Effect of share of Se replaced by S on the mean nearest-neighbour distance of PbSe (single layer)

At which share of Se replaced by S does the mean nearest-neighbour distance of PbSe (single layer) equal 2.738 Å, within 0.007 Å? The question is answered by r2SCAN calculations in VASP 6.6.1. Calculations can be carried out only at the following settings: 0, 37.5, 50, 87.5 and 100 %.

Starting at 0 %, the calculation gives 2.792 Å.

At the limit of the range the value obtained was higher than required. The search therefore moves inward to 37.5 %, for which the calculation gives 2.741 Å.

This result lies within the tolerance, and the search ended.